### Tuning the Fermi velocity of LaC2 (I4/mmm) by varying the pressure

The question is at which pressure the Fermi velocity of LaC2 (I4/mmm) reaches 7.60 ×10⁵ m/s, within 0.03 ×10⁵ m/s. I answered it with PBEsol calculations in VASP. Only 0, 2.5, 5, 7.5 and 10 GPa are available as settings for the runs.

The first run is at 0 GPa and gives 7.45 ×10⁵ m/s. The first result, taken at the outermost setting, was under the target. The search can only move one way from there, so 2.5 GPa followed, giving 7.60 ×10⁵ m/s. With this result inside the tolerance, the search is complete after two runs.